The aim of this search is to find the strain along [001] under uniaxial stress at which the volume per atom of Nb2AsP (Pc) reaches 16.30 Å³, within 0.01 Å³. Each setting is checked by a calculation with PBEsol in the unnamed code. Calculations are limited to a fixed set of settings, namely -0.75, 0, +0.75 and +1.5 %.

The search begins at 0 %, where the calculation gives 16.35 Å³.
The latest result is too high. The next setting is taken from the side indicated by the fact that stretching a crystal usually gives it more volume, so the search proceeds to −0.75 %, where the value is 16.30 Å³.
The value is close enough to the target, and the workflow ends the search at this point.